### Screening crystals that contain nickel for a target Young's modulus

Which of 11 crystals that contain nickel reaches a Young's modulus of 191 GPa, within 2 GPa? To answer this, I computed the Young's modulus of one candidate at a time with MEAM in LAMMPS 22 Jul 2025.

Table 1 lists the volume per atom of each candidate, taken from earlier calculations.

```
candidate    structure  volume per atom (Å³)
CrFe2CoNi8      P4/mmm                11.196
Fe2Co7Ni          P3m1                11.183
Fe2CoNi3            C2                11.360
Ni3Pd       Cu3Au type                12.104
FeCoNi6          Fm-3m                11.120
NiPt7             P2/m                14.592
MnFeCoNi2           Pm                11.441
Fe4Co3Ni        P4/mmm                11.627
MnFe2Ni3          P2/m                11.566
Ni3Pd         P6_3/mmc                12.080
Ni2Cu3            C2/m                11.438
```

For crystals that contain nickel, previous results indicate that the Young's modulus is mostly lower when the volume per atom is larger. This guided my selection.

My first calculation was for FeCoNi6, giving 225 GPa. That is too high. Moving to a larger volume per atom, I calculated Ni3Pd (Cu3Au type), whose volume per atom is 12.104 Å³, and found 207 GPa. With the result too high, I selected NiPt7, which has a larger volume per atom of 14.592 Å³. It yielded 190 GPa. The crystal thus meets the criterion, and the search was complete after three runs.